We want to know the share of Al replaced by Ga for which the lattice parameter c of ScAl2InO6 (R3) comes to 13.497 Å within 0.030 Å. Calculations with PBE, carried out in VASP, will tell us. You are limited to the settings 0, 25, 50, 75 and 100 %, and no runs can be made at values in between.

The first calculation, at 0 %, yields 13.432 Å. Run one took an extreme setting and fell short. Settings on one side are all that is left. Trying 50 % gives 13.746 Å. Because the target falls between the results for 0 % and 50 %, we move to 25 %, between these two settings, and get 13.601 Å. No available setting meets the target of 13.497 Å. It lies between the results for the neighbouring settings 0 % and 25 %, yet both miss it by more than the tolerance allows. Of these, 0 % comes closest with 13.432 Å, while linear interpolation between them places the target at roughly 10 %.

The table below lists every run described above, in the order in which it was carried out.

<table>
<tr><th>share replaced (%)</th><th>c (Å)</th></tr>
<tr><td>0</td><td>13.432</td></tr>
<tr><td>50</td><td>13.746</td></tr>
<tr><td>25</td><td>13.601</td></tr>
</table>